Finding the biaxial strain in the (100) plane that gives Al3InO6 (Cm) a target band gap

We run SIESTA 5.4.2 with WC at several values of the biaxial strain in the (100) plane until the band gap of Al3InO6 (Cm) lies within 0.010 eV of 3.133 eV. The structures come from a prior relaxation with PBEsol. The setup permits runs at -2.25, -1.5, -0.75 and 0 %. No intermediate or further settings enter the calculation.

At 0 %, the first calculation yields 3.064 eV.
The first run uses the outermost setting and returns a value that is too low, so every remaining candidate lies on one side of it. The next run uses -1.5 % and gives 3.207 eV.
The last two runs define a line that meets the target at roughly -0.72 %. We take the nearest setting, -0.75 %, and get 3.136 eV.
This is close enough to the target of 3.133 eV, and the protocol ends after three runs.